Among 11 crystals of space group Immm, we look for a net spin moment per atom of 0.36 μB, allowing 0.06 μB. Candidates are calculated one after another with PBE+U in VASP. The table below lists the volume per atom for every candidate, taken from earlier calculations.

```
candidate     volume per atom (Å³)
Gd2LuRu4Ge4                   18.3
GdNb2Fe10                     13.8
GdCr4Cu3O12                   10.2
EuIn6Ag6                      22.1
MnCd2O3                       12.9
Ba3Co2O5                      16.9
GdFe6Os4Mo2                   14.9
Gd3Ga8Pt3                     18.8
Fe2CoO3                       10.3
Gd4Sc5Ag5Ge8                  21.0
EuCo6Si6                      12.6
```

Since earlier results for crystals of space group Immm mostly pair a larger volume per atom with a larger net spin moment per atom, we choose candidates accordingly.

The first candidate is Gd4Sc5Ag5Ge8, with a net spin moment per atom of 1.39 μB. The value is above the target. The next candidate should have a smaller volume per atom. GdNb2Fe10 has 13.8 Å³, and it gives 0.87 μB. To bring the value down, the search moves to a smaller volume per atom and takes GdCr4Cu3O12 (10.2 Å³), which gives 0.35 μB. This crystal is the one we were looking for, and the search ends here after three runs.